Calculations with r2SCAN in VASP were used to find the biaxial strain in the (001) plane at which the minimum direct gap of BaSrZrTiO6 (F-43m) came to 2.862 eV, to within 0.001 eV. Runs were available for -2, -1, 0, +1 and +2 %, and only for these.

The run at 0 % came first and yielded 2.858 eV. The value was below the target. With one run only the direction was unknown, so −1 % was tried next, giving 2.862 eV. The search ended here, since the result was within the tolerance.